The band gap across crystals that contain zinc and the search for a desired value

There are 9 crystals that contain zinc to choose from, and the aim is a band gap of 1.459 eV, within 0.080 eV. Each candidate's band gap is computed separately at the G0W0@PBEsol level in VASP 6.6.1. The crystal structures had previously been relaxed with PBEsol. Each candidate's mean atomic mass is known from the outset and appears in the table that follows.

| candidate | structure | mean atomic mass (u) |
|---|---|---|
| MgZnO2 | Pmm2 | 30.4 |
| MgZn2O3 | R3 | 33.8 |
| ZnSiN2 | R-3m | 30.4 |
| Li2ZnGeO4 | C2/m | 27.0 |
| ZnCdSe2 | P-4m2 | 83.9 |
| InGaZnO4 | R3m | 44.8 |
| Zn4SeS3 | P3m1 | 54.6 |
| LiZnAs | half-Heusler | 49.1 |
| ZnTe | wurtzite | 96.5 |

Among crystals that contain zinc, a higher mean atomic mass has generally gone together with a smaller band gap in earlier results. The search makes use of this.

For MgZnO2, the first crystal calculated, the band gap is 3.168 eV. The value lies above the target, and ZnCdSe2, whose mean atomic mass of 83.9 u is higher, is tried next. The result is 1.531 eV. This is the crystal that was looked for, and no further candidates need be examined.